Which biaxial strain in the (001) plane gives W4Te7Se (Pm) a mean nearest-neighbour distance of 2.7285 Å, within 0.0020 Å? This is found by calculation, with LDA in SIESTA 5.4.2. Calculations are limited to -3, -1.5, 0, +1.5 and +3 %.

First run at 0 %: the result is 2.7181 Å. The value so far is too low. Since stretching a crystal usually moves its atoms apart, the next setting is +3 %, on the side this points to. It gives 2.7293 Å. This lies close enough to the target of 2.7285 Å, and the search stops after two runs.